The search described here concerns the biaxial strain in the (0001) plane at which the volume per atom of ZrMn6Al3As3 (P-6m2) attains 15.26 Å³, allowing a deviation of 0.05 Å³. It relies on calculations with PET-OMat-S, run in UPET. Calculations can be performed only at the following settings: 0, +1.5, +3 and +4.5 %.

An initial calculation at 0 % yields 14.23 Å³. It is known that stretching a crystal usually gives it more volume. As the value at this stage is too low, the search proceeds to +1.5 %, which gives 14.58 Å³. Drawing a straight line through the two most recent runs gives an estimate of about +4.4 %. Of the available settings, +4.5 % lies nearest, and the run there gives 15.28 Å³. This agrees with the target within the tolerance, so no further calculation is required.